### Searching films with (0001) faces for one with the wanted surface energy

My goal was to find, among 11 films with (0001) faces, one whose surface energy comes to 1.317 J/m² within 0.090 J/m². I ran PET-MAD-S 1.6 calculations in UPET 0.3.1 for one candidate at a time. From earlier calculations, the mean nearest-neighbour distance of each candidate is already known:

```
candidate     crystal structure    film  mean nearest-neighbour distance (Å)
Ti(0001)                    hcp  13.7 Å                                2.794
Si3N4(0001)              P6_3/m   5.8 Å                                1.654
Li3Bi(0001)            P6_3/mmc  16.9 Å                                2.746
Ga13C2(0001)               R-3m  11.9 Å                                2.137
ThCd3(0001)            P6_3/mmc   4.9 Å                                3.035
Pb(0001)                    hcp  11.7 Å                                3.400
SiO2(0001)               P3_221   5.5 Å                                1.567
Pd(0001)               P6_3/mmc   4.5 Å                                2.758
Ge3N4(0001)              P6_3/m   6.2 Å                                1.773
Zr(0001)                 P6/mmm   5.2 Å                                2.862
WPb2(0001)               P6_222  12.7 Å                                2.874
```

From what we already know about films with (0001) faces, a lower surface energy usually comes with a larger mean nearest-neighbour distance. That guided the next pick.

For WPb2(0001), my first calculation, I got 0.464 J/m².

That was too low. I tried Li3Bi(0001) next, with a mean nearest-neighbour distance of 2.746 Å, which is smaller, and found 0.391 J/m².

With Li3Bi(0001) I ended up further from the target, which the rule of thumb didn't predict. Other factors besides mean nearest-neighbour distance must matter. I kept going. As the last result was too low, the search moved to a smaller mean nearest-neighbour distance and took Ga13C2(0001) (2.137 Å), giving 1.263 J/m².

So this is the crystal I was looking for, and I stopped after three runs.